The aim of this numerical experiment is to find, among 11 single layers, one whose ionisation energy is 6.19 eV within 0.06 eV. The ionisation energy is calculated with PBE in ABINIT 10.8.3, one candidate at a time. As a preliminary step, the crystal structures had been relaxed with PBEsol, and these structures were then used unchanged.

For each candidate, the band gap is already known from previous calculations, as the table shows.

```
candidate  band gap (eV)
CuBr                 1.6
BP                   0.9
ZnSnI4Br2            1.2
BiSbI6               2.3
AlBSb2               0.7
In2Te3               0.7
InTe                 1.3
ZnSnI6               0.9
WMoS4                1.8
InS                  2.1
CdHgCl4              2.8
```

For single layers, earlier results indicate that a larger band gap mostly comes with a higher ionisation energy, so the next candidate is picked accordingly.

The first candidate is CdHgCl4, for which the ionisation energy comes out as 7.60 eV.

The result is above the target, so we continue with CuBr, a candidate with a smaller band gap (1.6 eV), and obtain 5.14 eV.

By a straight line through the last two results, the target lies near a band gap of 2.1 eV. InS comes closest among the rest (2.1 eV) and gives 5.74 eV.

From the last two results on a straight line, the target lies at about 2.5 eV in band gap. The run on BiSbI6 (2.3 eV) gives 6.17 eV.

With this value inside the tolerance, the crystal sought has been found, and the search ends after four runs.